At which share of Hf replaced by Al does the Young's modulus of HfB2 (P6/mmm) come to 398.7 GPa, to within 10.0 GPa? This question is addressed through PET-OMAD-S calculations carried out in UPET 0.3.1. Only the settings 0, 25, 50, 75 and 100 % are open to calculation in the present work.

The initial run was made at 25 % and produced 424.8 GPa. To determine the direction of change, given that the value is too high, a second run was made at 0 %. It produced 477.1 GPa.

The last step went in the wrong direction, so the next run was made on the other side, at 75 %. It gave 291.6 GPa. Since the target falls between the values obtained at 25 % and 75 %, an intermediate setting, 50 %, was chosen next. The result was 351.3 GPa. The search ends without a setting that satisfies the tolerance. The target of 398.7 GPa falls between the results for the adjacent settings 25 % and 50 %, and both remain outside the tolerance. Of these, 25 % comes closest, giving 424.8 GPa. A straight line between the two results would reach the target at about 34 %.